Using PBE in VASP 6.6.1, calculate the bulk modulus of 11 crystals of space group Imm2 that contain phosphorus one by one until one comes to 62.62 GPa within 1.00 GPa. Formation energy for each candidate, from earlier calculations:

| candidate | formation energy (eV/atom) |
|---|---|
| Ga5Sb2As2P | -0.256 |
| Al5P4N | -0.654 |
| In3SbP2 | -0.167 |
| Ga3SbP2 | -0.291 |
| AlGa2P3 | -0.489 |
| Al2BAs2P | -0.234 |
| Ga4InP5 | -0.372 |
| Ga3SbAsP | -0.260 |
| AlGa2AsP2 | -0.447 |
| Al3PN2 | -0.952 |
| Ga2InAsP2 | -0.316 |

Earlier results for crystals of space group Imm2 that contain phosphorus show that those with a higher formation energy mostly have a lower bulk modulus. Used this to choose the next candidate.

First candidate: Ga3SbAsP, bulk modulus 56.83 GPa. That is below the target. Moved to a lower formation energy with Ga2InAsP2, at -0.316 eV/atom. Result: 64.77 GPa. Linear estimate from the last two results: target near a formation energy of -0.301 eV/atom. Closest remaining candidate is Ga3SbP2 (-0.291 eV/atom). Result: 63.03 GPa. This crystal meets the target of 62.62 GPa. Search ended after three runs.